## Finding the strain along [111] under uniaxial stress that gives BP (zinc blende) its wanted volume per atom

This search targets a volume per atom of 12.063 Å³, within 0.010 Å³, for BP (zinc blende). The variable is the strain along [111] under uniaxial stress, and GFN1-xTB calculations in tblite supply each value. Runs are available at -0.75, 0, +0.75 and +1.5 % and at no other settings.

At 0 %, the first calculation yields 11.968 Å³. The search now has a value that is too low. Because stretching a crystal usually gives it more volume, it turns to +0.75 %, and this run produces 12.034 Å³. Still short of the target after a step in the right direction, the search proceeds to +1.5 % and finds 12.101 Å³. The target of 12.063 Å³ falls between the results for +0.75 % and +1.5 %, and no setting lies between these two. Neither result is within the tolerance. The best available choice is +0.75 %, with 12.034 Å³, while a straight line between the two results reaches the target at about +1.07 %.